## A beginner's guide to choosing among crystals with the spinel structure by minimum direct gap

We want to find, among 8 crystals with the spinel structure, a crystal with a minimum direct gap of 5.99 eV, allowing 0.10 eV either way. The minimum direct gap is calculated for one candidate after another with B3LYP in VASP 6.6.1. Before these calculations, the crystal structures had been relaxed with a different method, PBEsol.

Here is the mean atomic mass of each candidate, known before the search begins.

```
candidate  mean atomic mass (u)
MgIn2O4                      45
Al2CdS4                      42
MgAl2O4                      20
In2CdS4                      67
MgGa2O4                      33
Ga2CdS4                      54
MgRh2O4                      42
Sc2CdS4                      47
```

Among crystals with the spinel structure, earlier results show that the minimum direct gap is mostly smaller when the mean atomic mass is higher. This guides our choice of candidate.

Our first calculation is for MgRh2O4, with a result of 3.44 eV.

We are below the target, so we go to MgAl2O4, whose mean atomic mass of 20 u is lower. This gives 7.60 eV.

If the mean atomic mass and the result were linked by a straight line, the target would sit at about 29 u. We choose MgGa2O4, whose mean atomic mass of 33 u is closest, and get 5.43 eV.

The search is now finished, and it has not found the crystal we were after. From the rule behind the search and the values computed so far, the mean atomic mass should fall between 20 u and 33 u. Checking the remaining candidates shows that none of them is in this range. The nearest result came from MgGa2O4, at 5.43 eV.